Shear strain between [110] and [001] and the minimum direct gap of Sr3CaSe4 (Pm-3m)

At which shear strain between [110] and [001] does the minimum direct gap of Sr3CaSe4 (Pm-3m) come to 3.04 eV, within a tolerance of 0.01 eV? This is established through calculations with HSE06@PBE using GPAW 26.7.0. Structural relaxation preceded these calculations and was performed with PBEsol. For this purpose, computations are limited to the values 0, +1.12, +2.25 and +3.38 %.

The starting point is 0 %, which gives 3.09 eV.
At the limit of the range the value obtained was higher than required. The search therefore moves inward to +2.25 %, for which the calculation gives 3.04 eV.
The target is thereby reached within the tolerance, and the search closes after two runs.